At which biaxial strain in the (001) plane does the density of BaHgPb (C2/m) come to 8.553 g/cm³, within 0.040 g/cm³? Calculations with r2SCAN in VASP 6.6.1 are used to answer this. Calculations are available only at the following settings: 0, +1.5, +3 and +4.5 %.

The search begins at 0 %, which gives 9.027 g/cm³.

Because stretching a crystal usually lowers its density, a value that is too high points the search towards +3 %, where the result is 8.634 g/cm³.

The last step went the right way but not far enough, so the next run is at +4.5 %. It gives 8.443 g/cm³.

The search ends without a suitable setting. The target of 8.553 g/cm³ lies between the results for the adjacent settings +3 % and +4.5 %, yet both fall outside the tolerance. The closer of the two is +3 %, with 8.634 g/cm³. A straight line between them reaches the target at roughly +3.6 %.